## Selection of crystals of space group Pm-3m by mean nearest-neighbour distance

Which of 12 crystals of space group Pm-3m has a mean nearest-neighbour distance of 2.3020 Å, within 0.0400 Å? The mean nearest-neighbour distance is calculated for one candidate at a time with PBE in Quantum ESPRESSO 7.5.

The table lists the known mean atomic mass of every candidate.

```
candidate  mean atomic mass (u)
PdCu3N                       62
BaSr3O4                      58
Sr4Se3S                      77
Zr3NbN4                      53
Ba3CaBr8                     91
YTi3N4                       36
NaLi3Cl4                     23
Pb4SeS3                     125
Sc3TiN4                      30
Hf3CrN4                      80
La4Se3S                     103
CdPb3F8                      74
```

In earlier results for crystals of space group Pm-3m, those with a higher mean atomic mass mostly showed a larger mean nearest-neighbour distance. Candidates are chosen with this in mind. For YTi3N4, the first candidate, the mean nearest-neighbour distance comes out as 2.2169 Å. Too low, so the search turns to a higher mean atomic mass, choosing Zr3NbN4 (53 u), which gives 2.2751 Å. The target is reached with Zr3NbN4, at 2.2751 Å, after two runs.